**Mean nearest-neighbour distance of Sb2Te2Se (single layer) as a function of biaxial strain in its plane**

Goal: the biaxial strain in its plane where Sb2Te2Se (single layer)'s mean nearest-neighbour distance comes to 2.993 Å, within 0.003 Å. Calculations are done with PBE+D3 in CP2K 2026.2. The choice of setting is limited to -3, -1.5, 0, +1.5 and +3 %.

The first run is at -1.5 %. It gives 2.957 Å.

The result is too low. Recall that stretching a crystal usually moves its atoms apart. We therefore try 0 % and get 2.972 Å.

The last two runs give a straight line. It reaches the target at about +2.1 %. We run at +1.5 %, the nearest setting, and get 2.986 Å.

The last step helped, but more is needed. So the next run is at +3 %. It gives 3.002 Å.

No setting meets the target. The settings +1.5 % and +3 % are neighbours, and 2.993 Å lies between their results. Neither is close enough. The nearest is +1.5 %, which gives 2.986 Å. Linear interpolation puts the target at about +2.2 %.